For SiC (zinc blende), we look for the strain along [110] under uniaxial stress that gives a uniaxial stress of 6.03 GPa, accepting a deviation of 0.70 GPa. The runs are done with LAMMPS 22 Jul 2025 at the Vashishta level. Keep in mind that calculations are possible at -2, -1, +1 and +2 % and at no other settings.

We start at -1 % and obtain -3.41 GPa. Known from physics: more stretching needs more tensile stress. With the current value too low, the search moves to +1 % and obtains 3.26 GPa. A straight line through the last two runs reaches the target at about +1.8 %. The nearest available setting is +2 %, which gives 6.36 GPa. The result is within the tolerance, which completes the search. In total we made three runs.